We want to find the biaxial strain in the (11-20) plane at which Zr3O (R-3c) has a volume per atom of 18.744 Å³, give or take 0.020 Å³. To find it, we run SevenNet-0 calculations in SevenNet. The available settings are limited to 0, +1, +2 and +3 %.

Our first try is at 0 %, which gives 18.295 Å³. Our current value is too low, and stretching a crystal usually gives it more volume. The search therefore moves to +2 %, which gives 18.598 Å³. A linear estimate from the last two runs points to about +3.0 %. The nearest setting we can use is +3 %, and it gives 18.756 Å³. The result is close enough to the target, so we are done after three runs.